The question is which pressure brings the volume per atom of AlGa3B2N6 (Cm) to 9.195 Å³, within 0.020 Å³. Runs with PBEsol in VASP 6.6.1 are used to find it. Only the settings 0, 2.5, 5 and 10 GPa are accessible in the calculations.

Starting at 0 GPa, the calculation returns 9.283 Å³. The value obtained so far was too high. It is known that pressure lowers the volume per atom. The next run therefore used 2.5 GPa, on the side this points to. It gave 9.184 Å³. The target was 9.195 Å³, and this result lies within the tolerance. The search therefore ends. An interpolation between the runs places the exact value of 9.195 Å³ at about 2.22 GPa.